**The pressure at which GeTe (R3m) attains a chosen lattice parameter a**

We next determine the pressure that gives GeTe (R3m) a lattice parameter a of 4.126 Å, within 0.004 Å, through a series of PBEsol calculations in SIESTA 5.4.2. Runs are available at 0, 1, 2 and 4 GPa and at no other settings.

A first run at 0 GPa returns 4.204 Å. The value so far is too high. Since pressure usually shortens the lattice parameters, the next run moved to 2 GPa, which gave 4.161 Å. The linear estimate based on the last two runs is about 3.6 GPa. Running at 4 GPa, the nearest setting on offer, gives 4.127 Å. The result falls within the tolerance, so this setting is the one we keep.